The task is to find the biaxial strain in the (10-10) plane giving Sc2AlGaO6 (P-6m2) a minimum direct gap of 3.22 eV, to within 0.02 eV. Runs are done with PBEsol in VASP. At present, runs can be done only at -1.5, -0.75, 0, +0.75 and +1.5 %.

At 0 %, the first run gives 3.35 eV. This is too high, and one run does not show which way to go, so a second run follows at +1.5 %. It gives 3.17 eV. A straight line through the last two results meets the target at about +1.08 %, so we run at the nearest available setting, +0.75 %, and get 3.26 eV. Outcome: no suitable setting. The results for the neighbours +0.75 % and +1.5 % enclose 3.22 eV, both outside the tolerance. +0.75 % is closest, giving 3.26 eV. The line through both results meets the target at roughly +1.08 %.

All runs described above, in the order made:

| strain (%) | minimum direct gap (eV) |
|---|---|
| 0 | 3.35 |
| 1.5 | 3.17 |
| 0.75 | 3.26 |